Crystals that contain lithium: looking for a given density

Out of 15 crystals that contain lithium, we want one whose density comes to 4.2 g/cm³, with a tolerance of 0.1 g/cm³. The density is computed with SevenNet-l3i5 in SevenNet 0.13.0, one candidate after another. For every candidate, the mean atomic mass is known beforehand and listed here.

| candidate | structure | mean atomic mass (u) |
|---|---|---|
| NaSr2LiH6 | Fm-3m | 21 |
| LiNbSO2 | Cc | 33 |
| Li2Sn2O5 | Ccc2 | 37 |
| LiInSe | P4/mmm | 67 |
| LiGaO2 | Cmmm | 27 |
| Li2In2Sn2Sb3As | Fmm2 | 92 |
| Li2NbSbO6 | R-3 | 32 |
| LiSi | Fd-3m | 18 |
| NaLiNb4O10 | C2/m | 35 |
| SrLiSn | P6_3/mmc | 71 |
| Li2V3MnO8 | R3m | 25 |
| Sr2Li2AlSn | P6_3mc | 56 |
| Na7LiB4O10 | P1 | 17 |
| LiMg14SbO16 | P4/mmm | 23 |
| Li2ZrTeO6 | R3 | 33 |

We can use a trend from earlier results here. For crystals that contain lithium, those with a higher mean atomic mass mostly also have a higher density. The search begins with Li2Sn2O5. Its density is 3.9 g/cm³. To bring the result up, we choose Sr2Li2AlSn, whose mean atomic mass of 56 u is higher. Its result is 3.3 g/cm³. The result for Sr2Li2AlSn breaks the rule of thumb, a reminder that the mean atomic mass is not the only factor. The search continues. Since the result is too low, the next candidate should have a higher mean atomic mass. We take SrLiSn (71 u) and get 4.1 g/cm³. That matches the target within the tolerance, and the search ends with this crystal.